This section looks for a crystal among 13 crystals of space group R-3 whose band gap is 1.027 eV, give or take 0.200 eV. Candidates are calculated one by one with mBJ in VASP 6.6.1. The structures used here come from a prior relaxation with r2SCAN. Below we list the mean atomic mass, which is already available for all candidates.

```
candidate  mean atomic mass (u)
ZnGeO3                       37
C                            12
CsAlC2O6                     28
RbAlC2O6                     23
LuScO3                       54
NbCuO3                       41
NaBiO3                       56
La2ScFeO6                    47
Mg6TeSO12                    25
LiAlC2O6                     15
ScInO3                       42
AlInSe3                      76
KAlC2O6                      19
```

Earlier work on crystals of space group R-3 suggests a helpful rule for them: where the mean atomic mass is higher, the band gap is mostly smaller. This guides the choice.

The search opens with KAlC2O6, and its band gap is 7.085 eV. Since the result is above the target, the next candidate should have a higher mean atomic mass. We pick AlInSe3 (76 u), which gives 1.022 eV. It therefore matches the target of 1.027 eV, and the search is complete.